The aim is to find the pressure at which the mean nearest-neighbour distance of Si3GeC2 (P3m1) reaches 1.968 Å, within 0.002 Å. Calculations with PET-OMAD-S in UPET 0.3.1 are used. Calculations are available only at 0, 2, 4 and 8 GPa.

We start at 0 GPa and obtain 1.984 Å.

The result so far is too high. The search continues on the side indicated by the fact that pressure usually brings the atoms closer together, with 4 GPa giving 1.968 Å.

This lies within the tolerance, and the search is complete.